# Finding the biaxial strain in the (100) plane that gives AlAgS2 (I-42d) the wanted strain normal to the plane

The question is at which biaxial strain in the (100) plane the strain normal to the plane of AlAgS2 (I-42d) reaches -1.2 %, within 0.2 %. We answer it with BEEF-vdW calculations in VASP 6.6.1. We can only run the calculation at a fixed set of settings, namely -2, -1, +1 and +2 %.

We start at -2 % and get 2.5 %.

The current value is too high. It is known that a crystal that is stretched in a plane usually gets thinner across it. Following that, the next setting is +1 %, with a result of -1.3 %. This result is within the tolerance, which ends the search.